Finding the biaxial strain in the (001) plane at which SrTiO3 (cubic perovskite) reaches a chosen density

Our question concerns SrTiO3 (cubic perovskite): for which biaxial strain in the (001) plane is its density equal to 5.067 g/cm³, within a tolerance of 0.010 g/cm³? We answer it by calculation, using ABINIT with PBE. In the present case, a calculation can be run at -1.6, -0.8, 0, +0.8 and +1.6 % only.

A first calculation is made at +1.6 %. The result is 4.896 g/cm³.
The current value is too low. From physics we expect the following: stretching a crystal usually lowers its density. Following this, we continue with +0.8 % and obtain 4.952 g/cm³.
Assuming a straight line through the two most recent points, we expect the target at about -0.84 %. The run at -0.8 %, the nearest available setting, gives 5.062 g/cm³.
This is within the tolerance of the target, so the search ends here after three runs.